The aim of this part of the work was to locate the biaxial strain in its plane for which the mean nearest-neighbour distance of MoSeS (single layer) equals 2.429 Å within a tolerance of 0.001 Å. The calculations were carried out with PBEsol in VASP. Since runs are possible only at -2, -1, 0, +1 and +2 %, the answer is restricted to these values.

We began at 0 %, where the calculation yields 2.435 Å. It is known that stretching a crystal usually moves its atoms apart. As the current result was too high, this pointed to −2 % as the next setting, and the run there gave 2.423 Å. Drawing a straight line through the last two points suggests that the target is reached at roughly −1.0 %. At the nearest available setting, −1 %, the calculation yields 2.429 Å. This value lies within the tolerance, so the search was complete after three runs.